# Searching crystals that contain aluminium for a wanted bulk modulus

Which of these 13 crystals that contain aluminium has a bulk modulus of 149 GPa, within 6 GPa? We calculate the bulk modulus for one candidate at a time, using PBE in VASP 6.6.1.

Earlier calculations give us the volume per atom of every candidate, listed here:

| candidate | volume per atom (Å³) |
|---|---|
| LiAlTe2 (R-3m) | 24.700 |
| AlGa2In2P5 (R3m) | 23.022 |
| Al2Ga2Sb3As (Pm) | 28.381 |
| Al4InP5 (R3m) | 21.889 |
| TiAlC2 (R-3m) | 10.022 |
| Al2Ga2AsP3 (Pmm2) | 21.517 |
| TaAl (R-3m) | 17.350 |
| ScAl5N6 (R3) | 11.201 |
| Al4BiSb3 (P-4m2) | 30.958 |
| Al3Ga2InP6 (Cm) | 21.679 |
| Al2In2Sb2AsP (Pm) | 29.047 |
| ZrAlC2 (P4/mmm) | 11.783 |
| ScAlO3 (cubic perovskite) | 9.687 |

We can use a trend seen in earlier results for crystals that contain aluminium. Those with a larger volume per atom mostly have a lower bulk modulus, which tells us where to look. First we calculate Al4InP5 and get a bulk modulus of 77 GPa. Since the result is too low, the next candidate should have a smaller volume per atom. We take ZrAlC2 (11.783 Å³) and get 188 GPa. If we draw a straight line through the last two results, the target falls at a volume per atom of about 15.334 Å³. The closest remaining candidate is TaAl (17.350 Å³), which gives 150 GPa. This is the one we were after, with the target of 149 GPa met, and the search ends after three runs.